Using PBEsol in the unnamed code, I look for the biaxial strain in the plane normal to [001] at which MgS (rock salt) reaches a pressure of -0.57 GPa, within 0.20 GPa. Available settings: -3, -2.5, -2, -0.5, +0.5, +1, +1.5, +2 and +3 %. Calculations at other settings are not possible.

At +2 %, the result is -2.01 GPa. So far the result is too low. Because stretching a crystal lowers the pressure in it, the next run used +0.5 %. It gives -0.55 GPa. The value is close enough to -0.57 GPa, so I end the search after two runs. By interpolation, the setting for exactly -0.57 GPa is about +0.521 %.